# Selecting among crystals of space group F-43m that contain germanium by density

The task is to find a crystal with a density of 14.256 g/cm³, within 0.400 g/cm³, among 14 crystals of space group F-43m that contain germanium. Each candidate is calculated separately with r2SCAN in the unnamed plane-wave code. The following table gives the known mean atomic mass of each candidate.

```
candidate  mean atomic mass (u)
ZrMnIrGe                 102.75
TiMnIrGe                  91.91
SiGeO4                    27.45
TiMnRhGe                  69.59
HfMnIrGe                 124.57
MnCoAuGe                  95.87
LiCoNiGe                  49.30
MnCoPtGe                  95.40
FeCoRuGe                  72.12
TiNi4GeO8                 34.52
TiGeO4                    30.75
SiGe6O8                   39.46
Si7Ge8Sn                  56.02
Fe2CoGe                   60.81
```

Among crystals of space group F-43m that contain germanium, a higher mean atomic mass has mostly gone with a higher density in earlier results. The search uses this to choose among the candidates.

Starting with TiMnIrGe, we obtain 11.482 g/cm³. Too low a result points to a crystal with a higher mean atomic mass. The choice is HfMnIrGe, with 124.57 u. It yields 14.152 g/cm³. With this result the target is met within the tolerance. This crystal is the answer, and the search took two runs.